For GaInSbAs (Cm), the pressure is sought at which the volume per atom equals 29.5 Å³ to within 0.1 Å³. The calculations employ SevenNet-l3i5 and were run in SevenNet. It should be noted that results can be obtained only at 0, 0.5, 1, 1.5 and 2 GPa.

The initial run was made at 1.5 GPa and produced 28.9 Å³. It is established that pressure lowers the volume per atom. Given that the value so far is too low, the next setting to examine is 1 GPa, and its result is 29.2 Å³.

A linear estimate from the last two results places the target at about 0.50 GPa. The run was made at 0.5 GPa, the closest setting available, and yielded 29.5 Å³. The search is therefore complete, having required three runs in total.